Using GPAW 26.7.0 with r2SCAN, we locate the pressure at which NaNO3 (R-3c) reaches a lattice parameter a of 4.981 Å to within 0.006 Å. The available settings are limited to 0, 2.5, 5 and 7.5 GPa.

The first run, at 0 GPa, gives 5.082 Å.

We know that pressure usually shortens the lattice parameters. As the present value is too high, the search continues with 5 GPa and obtains 4.983 Å.

The result meets the target of 4.981 Å within the tolerance, so the search stops after two runs.